This entry follows a search among 11 crystals of three elements for a mean nearest-neighbour distance of 1.932 Å, to within 0.030 Å. Each candidate was calculated in turn with LDA in Quantum ESPRESSO. For each candidate the mean atomic mass is already known. It is listed here.

```
candidate  structure  mean atomic mass (u)
TiTaGe2         Pmmm                 93.52
Zr6MnTe2       P-62m                 95.28
NbSiC2          P3m1                 36.25
SrHBr         P4/nmm                 56.18
Sc2CuAg       P4/mmm                 65.33
TiTaC2          R-3m                 63.21
Al6CoCu        P-6m2                 35.55
LiCu2Ge      Heusler                 51.67
SnPb3Te4       Pm-3m                156.34
Sc3GaN4        P-43m                 32.58
In4As3N         Pmm2                 87.26
```

Earlier results for crystals of three elements show that those with a higher mean atomic mass mostly have a larger mean nearest-neighbour distance. This guides the choice of the next candidate.

First in line is TiTaC2. Its mean nearest-neighbour distance is 2.165 Å.

That is too high, so a crystal with a lower mean atomic mass comes next: NbSiC2, with a mean atomic mass of 36.25 u. It gives 1.939 Å.

So this is the crystal we were after, and no further candidates need checking.